### The net spin moment per atom across crystals that contain aluminium and the search for a chosen value

The question addressed here is which of 15 crystals that contain aluminium has a net spin moment per atom of 0.40 μB, within 0.05 μB. The net spin moment per atom is calculated with rSCAN in VASP 6.6.1 for one candidate at a time. The geometries were not relaxed anew here, but taken from an earlier relaxation with PBEsol. As a starting point, the table below collects the density of states near the Fermi level of each candidate, as obtained in earlier calculations.

| candidate | structure | DOS within 0.2 eV of the Fermi level (states/eV per atom) |
|---|---|---|
| AlFe | P2_13 | 0.452 |
| Mn6AlSnC2 | P4/mmm | 0.725 |
| AlGaCoPd | P4mm | 0.311 |
| Mn3Al5Ag2 | P4/mmm | 0.398 |
| Mn4AlGa3 | Pmmm | 0.427 |
| AlCoCu4Ag2 | Pmm2 | 0.483 |
| Al2CoIr | P4/mmm | 0.201 |
| MnAl2ReSn2 | P-4m2 | 0.278 |
| AlCoPt2 | R3m | 0.531 |
| NbCr2AlSe6 | R3 | 0.249 |
| MnAl2RePb2 | P-4m2 | 0.291 |
| TaCr2AlSe6 | R3 | 0.295 |
| Cr2AlAs | P2_1 | 0.800 |
| ScTiAl2O6 | P-3m1 | 0.161 |
| AlRuBi2O6 | R-3 | 0.402 |

The choice of candidates is guided by earlier results for crystals that contain aluminium, in which the net spin moment per atom is mostly larger where the density of states near the Fermi level is higher.

1. The search opens with AlFe, for which the net spin moment per atom comes to 1.04 μB.
2. The result is too high, so a candidate with a lower density of states near the Fermi level is needed, and Al2CoIr, at 0.201 states/eV per atom, gives 0.08 μB.
3. A linear estimate from the two latest results gives a density of states near the Fermi level of about 0.285 states/eV per atom for the target, and MnAl2RePb2, which at 0.291 states/eV per atom comes nearest among the remaining crystals, gives 0.49 μB.
4. A straight line through the last two results puts the target at a density of states near the Fermi level of about 0.271 states/eV per atom. Among the remaining candidates, MnAl2ReSn2 comes nearest, with 0.278 states/eV per atom, and it gives 0.48 μB.
5. Since this is too high, a crystal with a lower density of states near the Fermi level is taken next: NbCr2AlSe6, with a density of states near the Fermi level of 0.249 states/eV per atom, which gives 0.40 μB.

The search therefore ends with this crystal, which matches the target of 0.40 μB after five runs.